**Searching crystals of space group Cm for a target minimum direct gap**

This search goes through 13 crystals of space group Cm until one reaches a minimum direct gap of 0.44 eV within 0.10 eV. Calculations use PBE in Quantum ESPRESSO 7.5, one candidate at a time. Previous calculations provide the volume per atom of every candidate, as listed below.

| candidate | volume per atom (Å³) |
|---|---|
| Si10GeSn | 21.8 |
| NbVO5 | 13.5 |
| MgSiO3 | 10.7 |
| Na4SiGeO6 | 13.9 |
| YAlGaN3 | 13.1 |
| Li2AsPS6 | 22.5 |
| ScAl3N4 | 11.6 |
| Cd5HgS6 | 26.3 |
| InGe2SbTe5 | 32.8 |
| YSc2Al2N5 | 11.1 |
| Al4As3P | 22.8 |
| AlIn2As2P | 26.3 |
| MgGe2PbN4 | 14.4 |

In earlier results for crystals of space group Cm, the minimum direct gap is mostly smaller where the volume per atom is larger. The search relies on this within these crystals. Starting with MgSiO3, we obtain a minimum direct gap of 1.37 eV. The result is above the target. We move to a larger volume per atom and try MgGe2PbN4 (14.4 Å³), which gives 1.44 eV. The result for MgGe2PbN4 moved away from the target, against the rule of thumb, so the volume per atom is not all that counts. Since the value is too high, we choose Si10GeSn, whose volume per atom is larger at 21.8 Å³. The result is 0.85 eV. Too high. The next candidate, Cd5HgS6, has a larger volume per atom of 26.3 Å³ and gives 0.70 eV. That is too high, so a crystal with a larger volume per atom comes next: InGe2SbTe5, with a volume per atom of 32.8 Å³. It gives 0.39 eV. The search therefore ends here, with this crystal as the one sought.